Searching crystals that contain mercury for a chosen formation energy

Our goal is a formation energy of -0.138 eV/atom, within 0.020 eV/atom, among 10 crystals that contain mercury. We compute the formation energy of one candidate after another with revPBE+D3(BJ) in SIESTA 5.4.2.

For each candidate, the table gives the known mean atomic mass.

| candidate | mean atomic mass (u) |
|---|---|
| Cd5HgTe2SeS3 (Pm) | 99 |
| BeHg4Te4Se (R3m) | 140 |
| Ag2HgI4 (I-4) | 132 |
| Cd5HgSe3S3 (Pm) | 91 |
| MgHg4Te4Se (R3m) | 142 |
| CdHg2Te3 (Imm2) | 149 |
| Cd5HgTe3S3 (Pm) | 103 |
| ZnHg4Te4Se (R3m) | 146 |
| Cd5HgTeSe2S3 (Pm) | 95 |
| CdHg4Te4Se (R3m) | 150 |

For crystals that contain mercury, earlier results link a higher mean atomic mass to a higher formation energy in most cases. We let this steer the search. The first candidate is Ag2HgI4. It gives -0.511 eV/atom. That is too low, so we turn to a crystal with a higher mean atomic mass: CdHg4Te4Se, with 150 u. It gives -0.125 eV/atom. This is the crystal we are looking for, so the search stops here.